The question addressed here is what pressure gives TiTaMoC3 (P3m1) a volume per atom of 10.40 Å³, allowing a deviation of 0.02 Å³. It is answered by calculations with r2SCAN in GPAW. Runs can be carried out at 0, 4, 8, 12 and 16 GPa and at no other settings.

A first calculation at 12 GPa gives a value of 10.17 Å³. The result up to this point is too low. Given that pressure lowers the volume per atom, the setting 8 GPa is taken next, and it gives 10.29 Å³. The last two runs, joined by a straight line, point to approximately 4.3 GPa. At 4 GPa, the closest available setting, the value is 10.41 Å³. The tolerance is satisfied with this run, which concludes the search after three runs.